The task is to find, among 8 gold-doped crystals that contain silicon, a crystal whose change in volume per atom is 0.98 %. A deviation of 0.05 % is allowed. The calculations use PBEsol in Quantum ESPRESSO, one crystal after another.

Earlier calculations give the distance to the site's neighbours of each candidate. They are listed below.

\begin{tabular}{lrrr}
\hline
candidate & crystal structure & defect & mean distance to neighbours (Å) \\
\hline
Co3IrSi3Ge & R3 & Au-doped, cell of 32 atoms & 2.65 \\
Ti5Pd3Si8 & Pm & Au-doped, cell of 32 atoms & 2.65 \\
PdPtSi & I-4m2 & Au-doped, +3\% biaxial strain in the (001) plane, cell of 24 atoms & 2.73 \\
NiRuSi2 & P2\_1 & Au-doped, −2\% biaxial strain in the (001) plane, cell of 32 atoms & 2.67 \\
Pt2Si & I4/mmm & Au-doped, cell of 24 atoms & 2.72 \\
La2FeCoSi2 & P-4m2 & Au-doped, cell of 24 atoms & 2.49 \\
Cu2HgSiTe4 & I-42m & Au-doped, cell of 40 atoms & 2.71 \\
CoSi2 & fluorite & Au-doped, cell of 24 atoms & 2.50 \\
\hline
\end{tabular}

To choose, we look at earlier results for gold-doped crystals that contain silicon. There, a smaller change in volume per atom mostly goes with a larger distance to the site's neighbours.

1. We start with Au-doped La2FeCoSi2. The result is 1.58 %.
2. The result lies above the target. So we turn to Au-doped CoSi2, which has a larger distance to the site's neighbours of 2.50 Å. Its value is 4.08 %.
3. For Au-doped CoSi2 the value moved the wrong way. The rule of thumb fails here. The distance to the site's neighbours alone does not decide the result. We continue. We are too high. A crystal with a larger distance to the site's neighbours should help. Au-doped Cu2HgSiTe4 has 2.71 Å and gives −0.99 %.
4. Too low. We move to a smaller distance to the site's neighbours and choose Au-doped Ti5Pd3Si8 (2.65 Å). This gives 0.94 %.

This matches the target of 0.98 %, so this crystal is the answer.